Selecting a crystal with a prescribed minimum direct gap from crystals of space group P3m1

Among 10 crystals of space group P3m1, the aim is to find one whose minimum direct gap equals 1.99 eV to within 0.04 eV. Candidates are calculated one after another with PBE+D3 in SIESTA. For each candidate, the formation energy is known from earlier calculations and is given below.

| candidate | formation energy (eV/atom) |
|---|---|
| ZnCd5Se4S2 | -0.65 |
| Zn5CdSeS5 | -0.87 |
| Cd2HgTe3 | -0.29 |
| Zn2TeSe | -0.40 |
| ZnCdTe2 | -0.31 |
| Cd2PbTe3 | -0.29 |
| Cd5SnSe4S2 | -0.58 |
| MgCd5Se4S2 | -0.77 |
| AlGa2InP4 | -0.41 |
| Ca2AsCl | -1.79 |

Within crystals of space group P3m1, earlier results link a higher formation energy to a smaller value of minimum direct gap in most cases. The candidates are chosen accordingly.

For Cd2PbTe3, the first candidate, the calculation gives 1.27 eV. The result lies below the target. The search therefore moves to Zn5CdSeS5, whose formation energy is lower at -0.87 eV/atom, and obtains 1.47 eV. This result is too low, so the next candidate has a lower formation energy: Ca2AsCl, with -1.79 eV/atom. It gives 2.00 eV. This crystal matches the target 1.99 eV, so the search stops here after three runs.